Which of 12 films with (001) faces reaches an ionisation energy of 6.634 eV within 0.100 eV? We answer this by calculating each candidate in turn with PBE in the unnamed code. From earlier calculations, the band gap of each candidate is known:

| candidate | crystal structure | film | band gap (eV) |
|---|---|---|---|
| SnF2(001) | P4_12_12 | 15.0 Å | 3.058 |
| AgP2(001) | P2_1/c | 14.5 Å | 0.275 |
| HfSe2(001) | P2_1/c | 13.2 Å | 1.007 |
| SrMgO2(001) | Pnma | 5.7 Å | 2.880 |
| Si(001) | Ia-3 | 6.7 Å, H-capped | 0.739 |
| PbS(001) | rock salt | 18.1 Å | 1.144 |
| SrMoO4(001) | I4_1/a | 12.2 Å | 3.635 |
| CdSb(001) | Pbca | 8.7 Å | 0.703 |
| GaInO3(001) | C2/m | 17.9 Å | 0.503 |
| BaF2(001) | Pnma | 4.0 Å | 6.294 |
| YTaO4(001) | P2_1 | 16.1 Å | 2.450 |
| CaBr2(001) | rutile | 8.8 Å | 4.266 |

Earlier results for films with (001) faces show that those with a larger band gap mostly have a higher ionisation energy. This guides the choice of candidates.

The search starts with YTaO4(001) and yields 3.563 eV. Since the value lies below the target, we choose a larger band gap and calculate BaF2(001) (6.294 eV), which gives 7.689 eV. Too high. The next candidate, CaBr2(001), has a smaller band gap (4.266 eV) and yields 6.667 eV. It is the crystal the search is after, so no further candidate is checked.